**Crystals of space group I4mm: locating a target maximum zone-centre phonon frequency without LO shift**

Exercise: which of 13 crystals of space group I4mm has a maximum zone-centre phonon frequency without LO shift of 702.23 cm⁻¹, within 20.00 cm⁻¹? The maximum zone-centre phonon frequency without LO shift is calculated one candidate at a time with PET-OMAD-S in UPET. The table lists the mean nearest-neighbour distance of every candidate, taken from earlier calculations.

```
candidate,mean nearest-neighbour distance (Å)
ZrTiVN3,2.0519
CdSnPb3S5,2.7345
WSnS5,2.3152
TaNbVC3,2.1166
WSnSe5,2.4458
Zr2VCN2,2.1228
MgCdSn2PbS5,2.6538
Hg4PbSe2S3,2.6632
SrGa3Pt,2.6446
In2PdSn2,3.0039
Ba3Zr2Te3S4,2.7560
ZrW3Si7Ge,2.6296
WSnO5,1.8577
```

The choice is guided by a trend seen in earlier results for crystals of space group I4mm: a larger mean nearest-neighbour distance mostly comes with a lower maximum zone-centre phonon frequency without LO shift.

The first candidate is Ba3Zr2Te3S4. Its maximum zone-centre phonon frequency without LO shift comes out as 418.29 cm⁻¹.

The result is below target, so a smaller mean nearest-neighbour distance is called for. WSnS5 has 2.3152 Å and comes out at 524.33 cm⁻¹.

This is too low, so a crystal with a smaller mean nearest-neighbour distance is tried next: ZrTiVN3, whose mean nearest-neighbour distance is 2.0519 Å. It gives 651.80 cm⁻¹.

A straight line through the last two results puts the target at a mean nearest-neighbour distance of about 1.9477 Å. Of the remaining candidates, WSnO5 comes nearest (1.8577 Å). It gives 1009.14 cm⁻¹.

The search for a crystal with 702.23 cm⁻¹ ends without a match. The rule and the results so far place the required mean nearest-neighbour distance between 1.8577 Å and 2.0519 Å. No untried candidate has mean nearest-neighbour distance in this range. The closest of the computed values was that of ZrTiVN3, namely 651.80 cm⁻¹.